A Fermi velocity of 4.844 ×10⁵ m/s, within 0.300 ×10⁵ m/s, was sought among 9 crystals of space group Cmmm that contain gold by calculating one candidate at a time with PBEsol in VASP. Values of the mean nearest-neighbour distance, obtained in earlier calculations, are available for all candidates and are listed below.

| candidate | mean nearest-neighbour distance (Å) |
|---|---|
| AgAu3 | 2.88 |
| CuAu3 | 2.78 |
| AuPt3 | 2.79 |
| AuPd3 | 2.78 |
| ZnAu3 | 2.81 |
| MnAu3 | 2.82 |
| Nb3Au | 2.77 |
| AuRh3 | 2.72 |
| AuSn | 2.99 |

Earlier results for crystals of space group Cmmm that contain gold show that those with a larger mean nearest-neighbour distance mostly have a higher Fermi velocity. This relation was used to guide the choice of candidates. The calculation for MnAu3, taken first, gave 5.774 ×10⁵ m/s. This result is too high, so a candidate with a smaller mean nearest-neighbour distance was taken next: ZnAu3, with a mean nearest-neighbour distance of 2.81 Å. It gave 9.568 ×10⁵ m/s. For ZnAu3, the value departed from the target, showing that the mean nearest-neighbour distance is not all that matters. The search went on. As the value exceeded the target, Nb3Au, whose mean nearest-neighbour distance is smaller at 2.77 Å, was calculated next and gave 4.656 ×10⁵ m/s. The search was accordingly concluded, this crystal being the one that was looked for.